To find the pressure that brings the minimum direct gap of Rb2Se (antifluorite) to 2.34 eV (within 0.02 eV), I ran a series of PBEsol calculations with Elk 10.4.9. Only the following settings are available for the runs: 0, 0.5, 1 and 2 GPa.

Starting at 0 GPa, the run gives 2.17 eV. Since the opening run sat at an extreme of the available settings and fell short, there is only one direction left to go. The next choice is therefore 1 GPa, which gives 2.35 eV. The result is within the tolerance around the target, which ends the search after two runs. An interpolation between the runs puts exactly 2.34 eV near 0.944 GPa.